The question here: at what pressure does the lattice parameter a of WBiI (P-6m2) reach 3.3684 Å, within 0.0030 Å? We answer it with rev-vdW-DF2 calculations in VASP. Keep in mind that the runs are limited to 0, 1, 2 and 4 GPa.

Our first calculation is at 0 GPa, and it gives 3.3938 Å. The current value is too high. From physics, pressure usually shortens the lattice parameters, so the search moves on to 2 GPa. The result is 3.3672 Å. This lands close enough to 3.3684 Å, and we stop.